At which biaxial strain in the (001) plane does the in-plane stress of Ga3SbAs2 (Imm2) come to 1.46 GPa, within 0.20 GPa? We determine this with PBEsol in VASP 6.6.1. Calculations are possible at -1.5, -0.75, +0.75 and +1.5 % and at no intermediate or further settings.

The search begins at -0.75 %, where the result is -0.79 GPa.

So far the result is too low, and more stretching needs more tensile stress. The search therefore continues with +0.75 % and obtains 0.74 GPa.

The last two runs, joined by a straight line, point to about +1.46 %. At +1.5 %, the nearest available setting, the result is 1.42 GPa.

This is close enough to the target of 1.46 GPa, which ends the search after three runs.